At which pressure does MoPbO3 (cubic perovskite) reach a lattice parameter a of 3.952 Å, within 0.002 Å? This is determined by calculations with PBEsol in GPAW 26.7.0. No runs are provided outside the set 0, 2, 4 and 6 GPa.

Run 1: 2 GPa, result 3.957 Å. Value so far: too high. Physically, pressure usually shortens the lattice parameters. The search therefore moves to 6 GPa, with the result 3.934 Å. The target lies between the results at 2 GPa and 6 GPa. The next run, at 4 GPa, gives 3.945 Å. No setting reaches the target. 2 GPa and 4 GPa are neighbouring settings whose results bracket 3.952 Å, but neither lies within the tolerance. The closest is 2 GPa, with 3.957 Å. Linear interpolation between the two results reaches 3.952 Å at about 2.8 GPa.

For reference, the complete list of runs follows, ordered by time of execution.

```
pressure (GPa)  a (Å)
2               3.957
6               3.934
4               3.945
```